For ZrMoN2 (C2/m), the biaxial strain in the (001) plane is sought that brings the strain normal to the plane to 1.08 %, within 0.10 %, using PBEsol calculations in VASP 6.6.1. Calculations are available only at -1.6, -0.8, +0.8 and +1.6 %.

Run one, at +0.8 %: -0.55 %.

The value so far is too low. Since a crystal that is stretched in a plane usually gets thinner across it, the next run uses -0.8 %, which gives 0.54 %.

A straight line through the two latest results meets the target near -1.59 %, so the next run uses -1.6 % and gives 1.04 %.

The value falls within the tolerance, and no further runs are needed.